### A search over the share of S replaced by Se for a given mean nearest-neighbour distance of Hf2PS2Cl (single layer)

The exercise asked at which share of S replaced by Se the mean nearest-neighbour distance of Hf2PS2Cl (single layer) reached 2.518 Å, within 0.002 Å. Calculations with PET-OMAD-S in UPET were used to answer it. The available settings were 0, 25, 50, 75 and 100 %, and no calculations were made between or beyond them.

At 25 %, the first calculation gave 2.530 Å.

As the first value was too high and its trend unknown, a second run was made at 75 %, which gave 2.549 Å.

That step moved away from the target, so we turned to 0 %, on the other side, and obtained 2.519 Å.

The result was close enough to 2.518 Å, within the tolerance, and the search stopped here.